This section finds the pressure that gives Ba2TaBiO6 (P4/mmm) a mean nearest-neighbour distance of 2.232 Å. The tolerance is 0.003 Å. TPSS calculations in VASP 6.6.1 are used. Calculations can be done at 0, 4, 8 and 16 GPa only.

The first run, at 16 GPa, gives 2.203 Å. So far the value is too low. We know that pressure usually brings the atoms closer together. The search therefore moves to 8 GPa and obtains 2.230 Å. This value is within the tolerance of the target. The search took two runs in total.